Problem: at which share of Au replaced by Ag does the volume per atom of CsAuO (I4/mmm) reach 26.111 Å³, within 0.010 Å³? Calculations with PBEsol in the unnamed plane-wave code answer this. At settings other than 0, 25, 50, 75 and 100 %, no runs are possible.

The first run, at 50 %, gives 26.176 Å³. One run cannot tell which way lowers the value, so the next is at 75 %. It gives 26.205 Å³. The value moved away from the target. Going the other way, to 25 %, gives 26.112 Å³. That result is close enough to the target of 26.111 Å³, and the search stops after three runs.

For reference, here are all the runs in the sequence in which they were made.

```
share replaced (%),volume per atom (Å³)
50,26.176
75,26.205
25,26.112
```